# SnO2 (Pbcn): determination of the share of Sn replaced by Hf that yields a target formation energy

The target is a formation energy of −2.205 eV/atom for SnO2 (Pbcn), with an accepted deviation of 0.090 eV/atom. The required share of Sn replaced by Hf is found from a series of PBEsol calculations in the unnamed plane-wave code. Runs are restricted to the settings 0, 25, 50, 75 and 100 %.

A first calculation at 100 % yields −3.525 eV/atom. The first run was made at the extreme setting of the range, and the value obtained there was too low. Only settings on one side remain, so 50 % is run next. It gives −2.611 eV/atom. The last two runs are joined by a straight line, which meets the target at roughly 28 %. A run at 25 %, the nearest available setting, yields −2.166 eV/atom. With this result inside the tolerance, the search is complete after three runs.